The search covers 10 crystals that contain arsenic and stops at one whose minimum direct gap is 3.2 eV, within 0.1 eV. Calculations use PBEsol in SIESTA, one candidate per run. For all candidates, the mean atomic mass is known beforehand:

| candidate | structure | mean atomic mass (u) |
|---|---|---|
| SrBiAsO6 | P312 | 52 |
| Ga5AsP4 | R3m | 55 |
| GaAsO4 | P3_121 | 35 |
| GaIn2AsP2 | P3m1 | 73 |
| NiAs2 | C2/c | 70 |
| Al3CuAs2Se2 | P-4m2 | 57 |
| Ga8SbAs6P | Pmm2 | 73 |
| RbLaAsCl | R3m | 84 |
| Na3AsSe4 | I-43m | 57 |
| Sb2As2Te5Se | Cm | 111 |

Among crystals that contain arsenic, a higher mean atomic mass mostly goes with a smaller minimum direct gap, according to earlier results. This guides the choice of candidates. Calculation of NiAs2 comes first and gives 0.4 eV. The result is too low, so the next candidate has a lower mean atomic mass: GaAsO4, with 35 u. It gives 3.2 eV. This crystal meets the target of 3.2 eV, found after two runs.